For Y2Ti2S2O5 (I4/mmm), the pressure was sought at which the mean nearest-neighbour distance equalled 2.1118 Å to within 0.0020 Å. The mean nearest-neighbour distance was calculated with PBEsol using VASP. Only the settings 0, 4, 8 and 12 GPa were accessible to the calculations.

At 0 GPa, the initial calculation yielded 2.1425 Å. The current value was too high, and because pressure usually brings the atoms closer together, the search turned to the side this implied. At 4 GPa the result was 2.1269 Å. A straight line through the last two results reached the target at about 7.9 GPa. The nearest available setting was 8 GPa, which gave 2.1127 Å. This met the target of 2.1118 Å within the tolerance, and no further runs were made.